Runs with vdW-DF-cx in SIESTA are used to find the strain along [100] under uniaxial stress at which Zr2CN (P4/mmm) reaches a minimum optical phonon frequency of 219 cm⁻¹. A deviation of up to 1 cm⁻¹ is accepted. Calculations are available only at 0, +0.75, +1.5 and +2.25 %.

The first run is at +2.25 %. It gives 209 cm⁻¹. The first run used an extreme setting. Its value was too low. Only settings on one side remain. The next run uses +0.75 %. It gives 215 cm⁻¹. The last two runs define a straight line. It meets the target at about −0.25 %. The next run is at 0 %, the nearest available setting, and gives 219 cm⁻¹. The tolerance is met. The search took three runs in total.